Searching among crystals of four elements for a chosen effective hole mass

The question is which of 14 crystals of four elements has an effective hole mass of 0.50 mₑ, to within 0.07 mₑ. Candidates are calculated one after the other with GLLB-SC in GPAW. The crystal structures were relaxed beforehand with PBE.

The starting point is the band gap of each candidate, taken from earlier calculations. The table lists them.

```
candidate     structure  band gap (eV)
BaSrMg4Sb4        P-3m1          1.913
Zn2CdHg3S6         P3m1          0.949
ZnCdSeS            Pmm2          1.859
Ca2WMoO8             C2          5.323
YScGaN3            P3m1          2.392
GeSnSb4Te8           P1          0.366
HfGeSn2O8          Imm2          3.513
Mg2Cd2Te3Se        Pmm2          2.291
Ba5Sr3Zn4S12         Pm          4.029
BaTiH2Se2          Pmm2          1.174
Zn3Be2Te3Se2        R3m          1.419
Zn6Te4SeS          C222          1.681
ScPb2SbO6          Imm2          4.867
BeCd2SeS2          P3m1          2.082
```

For crystals of four elements, those with a larger band gap have mostly shown a larger effective hole mass in earlier results. The choice of the next candidate follows this pattern. BaTiH2Se2 is calculated first. The result is 0.42 mₑ. Too low a value calls for a larger band gap. The candidate Zn3Be2Te3Se2, with 1.419 eV, is calculated next and gives 0.31 mₑ. For Zn3Be2Te3Se2, the value moved the wrong way. The band gap alone does not determine the result. Further candidates are examined. Since the result is too low, a candidate with a larger band gap is chosen. ZnCdSeS has a band gap of 1.859 eV and gives 0.32 mₑ. The target lies above this value. The next crystal should have a larger band gap, and BeCd2SeS2, at 2.082 eV, is chosen. Its result is 0.47 mₑ. With this result the sought crystal is found. The search is complete.